Screening crystals that contain germanium for a desired heat capacity at 300 K

Calculations with r2SCAN in VASP 6.6.1 are used to find, among 15 crystals that contain germanium, a crystal with a heat capacity at 300 K of 24.50 J/(K·mol of atoms), within 0.30 J/(K·mol of atoms). The candidates are treated one at a time. The mean nearest-neighbour distance of each candidate is known from earlier calculations and is listed in the following table.

| candidate | structure | mean nearest-neighbour distance (Å) |
|---|---|---|
| GeO2 | Pa-3 | 1.92 |
| SiGe | P-6m2 | 2.38 |
| Si2GeSnO8 | Cmmm | 1.82 |
| Ni4Si5Ge3 | P-43m | 2.37 |
| NiGe2 | fluorite | 2.46 |
| SiGe3C4 | P-43m | 1.93 |
| Si7Ge | Amm2 | 2.36 |
| NiSiGe | half-Heusler | 2.40 |
| GeC | zinc blende | 1.98 |
| Mg2Ge | P4/nmm | 2.70 |
| Mg2Ge | antifluorite | 2.75 |
| SiGe | Pmma | 2.39 |
| SiGe | zinc blende | 2.40 |
| SiGe | P-3m1 | 2.40 |
| Si3Ge | Fmm2 | 2.36 |

Among crystals that contain germanium, a larger mean nearest-neighbour distance has generally been found to accompany a higher heat capacity at 300 K in earlier results. The selection of candidates is guided accordingly.

1. The search begins with NiSiGe, for which the calculation gives 23.26 J/(K·mol of atoms).
2. This value is too low, so a crystal with a larger mean nearest-neighbour distance is considered next: NiGe2, whose mean nearest-neighbour distance is 2.46 Å. It gives 24.36 J/(K·mol of atoms).

The calculation for NiGe2 gives 24.36 J/(K·mol of atoms), which satisfies the target of 24.50 J/(K·mol of atoms). The search thus ends after two runs.